Search among crystals of space group P4/mmm that contain chlorine for a specified Young's modulus

Among 9 crystals of space group P4/mmm that contain chlorine, one is sought whose Young's modulus equals 49.3 GPa to within 1.0 GPa. Calculations with PET-MAD-S 1.6 in UPET 0.3.1 are made for a single candidate at a time. The mean nearest-neighbour distance of each candidate is known from earlier calculations and is listed below.

| candidate | mean nearest-neighbour distance (Å) |
|---|---|
| CsScBrCl2 | 2.813 |
| Y2PCl3 | 2.686 |
| NaCuICl | 2.772 |
| Cs3Rb2Cl5 | 3.495 |
| NaInICl | 3.104 |
| Cs3K2Cl5 | 3.427 |
| Rb2CuBiCl6 | 2.740 |
| K5ICl4 | 3.210 |
| LiAgCl2 | 2.712 |

Among crystals of space group P4/mmm that contain chlorine, a larger mean nearest-neighbour distance has mostly gone with a lower Young's modulus in earlier results. This trend is used to choose which candidate to try.

A first calculation, for NaInICl, returns 17.9 GPa. The result lies below the target. The next choice, Y2PCl3, has a smaller mean nearest-neighbour distance of 2.686 Å and gives 81.6 GPa. Linear estimate from the last two results: mean nearest-neighbour distance about 2.898 Å. Closest remaining candidate: CsScBrCl2, at 2.813 Å. Result: 49.3 GPa. With this the search is complete after three runs: this is the crystal required.